The candidates are 11 crystals of space group P3m1 that contain sulfur. The goal is a density of states near the Fermi level of 0.61 states/eV per atom, within 0.02 states/eV per atom. Each candidate is calculated separately with LDA in GPAW. Each candidate has a volume per atom from earlier calculations. These values are collected in the following table.

| candidate | volume per atom (Å³) |
|---|---|
| Ge2Se3S | 20.742 |
| TaSn2Se3S3 | 21.703 |
| NbWTeS3 | 19.042 |
| Ti2Se3S | 19.113 |
| NbMoSe2S2 | 18.660 |
| TaWSe2S2 | 18.815 |
| ReMoSe2S2 | 17.763 |
| Re2Te2SeS | 20.094 |
| ZnCu3S4 | 16.898 |
| NbVTeS3 | 18.762 |
| GePbCS | 18.039 |

Earlier results cover crystals of space group P3m1 that contain sulfur. They show that a larger volume per atom mostly comes with a lower density of states near the Fermi level. The workflow uses this to pick candidates.

The search starts with TaWSe2S2. The result is 0.43 states/eV per atom.

The value falls short of the target. A crystal with a smaller volume per atom is chosen next: ReMoSe2S2, at 17.763 Å³. It gives 0.45 states/eV per atom.

The result lies below the target. The search moves to a smaller volume per atom. The next candidate is ZnCu3S4, with 16.898 Å³. It yields 0.60 states/eV per atom.

The target of 0.61 states/eV per atom is met by this crystal. The search stops after three runs.